Searching crystals that contain selenium for a target elastic constant C13

The question is which of 13 crystals that contain selenium has an elastic constant C13 of 20.69 GPa. A tolerance of 1.00 GPa is allowed. Each candidate is calculated one at a time with PBE+D3(BJ) in the unnamed plane-wave code.

The table gives the formation energy for each candidate. These values come from earlier calculations.

```
candidate           formation energy (eV/atom)
LuNbSe4 (P-6m2)                        -0.9001
SnTeSe (P3m1)                          -0.2154
AlSbTeSe2 (R3m)                        -0.3729
TiSn3Se4S4 (P3m1)                      -0.6251
WMoSeS3 (P3m1)                         -0.8818
ReSeS (R3m)                            -0.2648
ZrTiSe4 (P-3m1)                        -1.2122
Ga3InTe2Se2 (P3m1)                     -0.3695
Sb2TeSe (P3m1)                         -0.1733
GeSn2Se6 (P-31m)                       -0.2863
WSeS (P-6m2)                           -0.7492
ZrTiSe2S2 (P-3m1)                      -1.3899
Ga3InSe4 (P3m1)                        -0.5235
```

The choice rests on earlier results for crystals that contain selenium. There, a higher formation energy mostly comes with a higher elastic constant C13.

ReSeS is calculated first. Its elastic constant C13 is 38.05 GPa. The value is too high. We choose LuNbSe4, whose formation energy is lower, at -0.9001 eV/atom. It returns 21.14 GPa. This crystal meets the target of 20.69 GPa. The search stops here.